Here the task is to find which biaxial strain in the (0001) plane gives Si5Sn3 (R3m) a mean nearest-neighbour distance of 2.436 Å, within 0.001 Å, and LDA calculations in VASP do the work. We're limited here, because the only settings available for a run are 0, +0.8, +1.6 and +2.4 %.

Our opening run at 0 % yields 2.429 Å. What we have so far is too low. Physics helps here: stretching a crystal usually moves its atoms apart. Following that, the next setting is +1.6 %, and it gives 2.443 Å. The linear estimate from the last two runs is about +0.80 %. We take +0.8 %, as close as we can get, which gives 2.436 Å. That result is within the tolerance, and the search ends.